**Mean nearest-neighbour distance of TiMo (Cmmm) as a function of thickness of a film with (100) faces**

Goal: the thickness of a film with (100) faces where TiMo (Cmmm)'s mean nearest-neighbour distance comes to 2.549 Å, within 0.002 Å. Calculations are done with LDA in SIESTA 5.4.2. We can run the calculation at 4.8, 7.9, 11.1 and 14.3 Å only.

We begin at 4.8 Å and get 2.533 Å. The first run sat at an end of the range. Its value was too low. So only the settings on one side are left. We try 7.9 Å next and get 2.548 Å. The value lies within the tolerance, so we stop.